Value of share of In replaced by B giving a required formation energy for InAlN2 (Cm)

Runs with PBEsol in VASP determine at which share of In replaced by B the formation energy of InAlN2 (Cm) comes to -0.7668 eV/atom, within 0.0200 eV/atom. No settings other than 0, 33.3, 66.7 and 100 % are available for runs.

The first run, at 33.3 %, gives -0.8810 eV/atom. Too low, with no direction known from one run. A second run at 0 % yields -0.7535 eV/atom. That meets the target: 0 %, with -0.7535 eV/atom.